The task is to find the share of Mg replaced by Zn at which the lattice parameter a of MgF2 (rutile) reaches 4.6518 Å, to within 0.0050 Å. Calculations with PBEsol in VASP 6.6.1 are used to answer it. Calculations can only be run at the following settings: 0, 25, 50, 75 and 100 %.

Starting at 0 %, the value obtained is 4.6255 Å. Starting from an extreme setting produced a value that is too low, so every remaining candidate lies on the opposite side. Running 50 % next yields 4.6739 Å. The last two runs, joined by a straight line, point to about 27 %. The run at 25 %, the nearest available, gives 4.6508 Å. That is close enough to the target, and the search stops at this point.